At which biaxial strain in the (001) plane does the density of LiInO2 (P4/nmm) reach 5.631 g/cm³, within 0.010 g/cm³? Calculations with PBE+D3(BJ) in VASP 6.6.1 are used to answer this question. Calculations are available only at the following settings: -1.5, -0.75, 0, +0.75 and +1.5 %.

An initial run is made at 0 %, and it gives 5.525 g/cm³.

It is well established that stretching a crystal usually lowers its density. As the current result was too low, the setting -0.75 % was the sensible next choice, and it returned 5.580 g/cm³.

Drawing a straight line through the last two points places the target near -1.45 %. The run is made at -1.5 %, the nearest possible setting, and returns 5.637 g/cm³.

With this result inside the tolerance, the search is complete after three runs.